The aim of this search is to find which of 9 strontium-doped crystals that contain oxygen has a maximum gap near the Fermi level of 4.31 eV, within 0.10 eV. The maximum gap near the Fermi level is calculated with PBE in Quantum ESPRESSO 7.5 for one candidate at a time.

Earlier calculations give the change in volume per atom for each candidate, as shown in the following table.

| candidate | crystal structure | defect | change in volume (%) |
|---|---|---|---|
| La2AlGaO6 | R-3 | Sr-doped, cell of 30 atoms | 0.1 |
| BaO2 | I4/mmm | Sr-doped, cell of 24 atoms | -1.9 |
| BaCaTi2O6 | Pmm2 | Sr-doped, cell of 40 atoms | -1.0 |
| BaZr2PbO6 | Pmm2 | Sr-doped, cell of 40 atoms | -0.4 |
| CaSnO3 | cubic perovskite | Sr-doped, cell of 40 atoms | 0.4 |
| K2CaC2O6 | R-3m | Sr-doped, cell of 44 atoms | 1.9 |
| LuTaO4 | C2/c | Sr-doped, cell of 24 atoms | 4.6 |
| LaNbO4 | I4_1/a | Sr-doped, cell of 24 atoms | 0.9 |
| BaSnO3 | cubic perovskite | Sr-doped, cell of 40 atoms | -0.6 |

For strontium-doped crystals that contain oxygen, it is known from earlier results that the change in volume per atom and the maximum gap near the Fermi level mostly rise together: those with a larger change in volume per atom tend to have a larger maximum gap near the Fermi level. This served as a guide in choosing.

The first candidate is Sr-doped K2CaC2O6, and its maximum gap near the Fermi level comes out as 3.62 eV. As this is below the target, the next candidate is Sr-doped LuTaO4, whose change in volume per atom of 4.6 % is larger. Its calculation yields 4.32 eV. Since this lies within the tolerance, the crystal in question is the one sought, and the search stops after two runs.